At which shear strain between [0001] and [1-100] does the maximum zone-centre phonon frequency without LO shift of ZnTe (P6_422) reach 195 cm⁻¹, within 1 cm⁻¹? Calculations with HSE06 in the unnamed plane-wave code should answer this. Keep in mind that runs are restricted to 0, +2.25, +4.5 and +6.75 %.

The first run, at 0 %, gives 191 cm⁻¹. We started at the end of the range, and the result came out too low. That leaves settings on one side only. Next is +4.5 %, which gives 200 cm⁻¹. A straight line through the last two runs reaches the target at about +2.0 %. The nearest available setting is +2.25 %, which gives 195 cm⁻¹. That matches 195 cm⁻¹ within the tolerance, so no more runs are needed.